Finding a target band gap among crystals that contain aluminium

Task: which of 11 crystals that contain aluminium has a band gap of 4.45 eV, within 0.20 eV? We calculate the band gap with rSCAN in VASP, one candidate at a time. Here is the mean nearest-neighbour distance for each candidate, taken from earlier calculations.

```
candidate,structure,mean nearest-neighbour distance (Å)
AlGaBiSb,Pmm2,2.7016
LaAlO3,cubic perovskite,2.0452
LiAlTe2,I-42d,2.6649
Ga3AlAs4,P-43m,2.4567
Al3As2P,P3m1,2.4103
AlBN2,P3m1,1.6386
Al4NiOs3,Im-3m,2.5738
Y2AlN3,P-3m1,2.2898
AlGaAsN,Pmm2,2.0956
Al2NiOs,P4/mmm,2.5442
Al3SbAs2,P3m1,2.4914
```

Which candidate comes next? For crystals that contain aluminium, earlier results help. A larger mean nearest-neighbour distance there mostly means a smaller band gap. The first candidate is AlGaAsN. The calculation gives 0.00 eV. The result is too low. Next comes a crystal with a smaller mean nearest-neighbour distance. We take AlBN2 (1.6386 Å) and get 4.89 eV. The result is too high. Next comes a crystal with a larger mean nearest-neighbour distance. We take LaAlO3 (2.0452 Å) and get 4.03 eV. We made three runs toward the target of 4.45 eV. None of them found the wanted crystal. By the search rule and these results, its mean nearest-neighbour distance should be between 1.6386 Å and 2.0452 Å. There is no untried candidate in this range. The closest was LaAlO3, with 4.03 eV.